Calculations with PBE in GPAW 26.7.0 were used to find the thickness of a film with (11-20) faces that brought the ionisation energy of AlGa2As3 (P3m1) to 5.11 eV, within 0.01 eV. Only the settings 4.1, 6.1, 8.1 and 10.2 Å were available for runs.

A first calculation at 10.2 Å gave 5.07 eV.

The result of the first run, made at an end of the range of settings, was too low. That left only the settings on one side. 6.1 Å was tried next and gave 5.14 eV.

The results at 6.1 Å and 10.2 Å lay on either side of the target. A run at 8.1 Å, between the two, gave 5.11 eV.

The search ended here, since the result was inside the tolerance. Total: three runs.

Runs, in the order made:

```
thickness (Å),ionisation energy (eV)
10.2,5.07
6.1,5.14
8.1,5.11
```